The aim is to identify, among 14 crystals that contain zinc, a crystal whose band gap is 4.2 eV within 0.2 eV. Candidates are calculated sequentially with PBE, using GPAW. Before these calculations, all structures were relaxed with LDA. For each candidate, the mean atomic mass is known in advance. The values are as follows.

| candidate | structure | mean atomic mass (u) |
|---|---|---|
| CsZnBAsPO8 | P1 | 34 |
| Zn5CdTe2Se3S | Cm | 80 |
| ZnCdO2 | P4/mmm | 52 |
| Cs2Zn2B2AsP3O16 | P1 | 32 |
| LiZnSb | P6_3mc | 65 |
| Mg3ZnTeSe3 | P1 | 63 |
| Zn2SnTeSe2 | I4/mmm | 89 |
| Zn3GeTe | Pmmm | 79 |
| ZnAu | R-3m | 131 |
| ZnS | zinc blende | 49 |
| Zn4Se3S | P-43m | 66 |
| Li2Zn4PdPt | R-3m | 72 |
| Li6Zn2Ir6GeSn | Fmm2 | 95 |
| MgZn3O4 | P3m1 | 36 |

Earlier results for crystals that contain zinc show that those with a higher mean atomic mass mostly have a smaller band gap. This guides the choice of candidates.

Zn5CdTe2Se3S is calculated first. Its band gap is 1.0 eV. As the result lies below the target, Cs2Zn2B2AsP3O16 is chosen next for its lower mean atomic mass of 32 u. It yields 4.6 eV. A linear estimate from the last two results puts the target near a mean atomic mass of 37 u. The nearest remaining candidate is MgZn3O4 (36 u), which yields 1.3 eV. This is below the target, so a crystal with a lower mean atomic mass is taken next: CsZnBAsPO8, with a mean atomic mass of 34 u. It gives 4.2 eV. This meets the target: CsZnBAsPO8 gives 4.2 eV, after four runs.